Take ZrHfCN (P-6m2). Which biaxial strain in the (0001) plane gives it a mean nearest-neighbour distance of 2.2943 Å, to within 0.0020 Å? We'll find out by running MACE-MPA-0 in MACE. Runs are possible at -3, -2, -1 and 0 %. That's the full list.

We start at 0 %. That gives 2.3046 Å. The last value was too high. We know stretching a crystal usually moves its atoms apart. That tells us the side to search. -1 % is next, and it gives 2.2935 Å. That is within the tolerance. We stop here. Interpolated between the runs, the setting for exactly 2.2943 Å is about -0.93 %.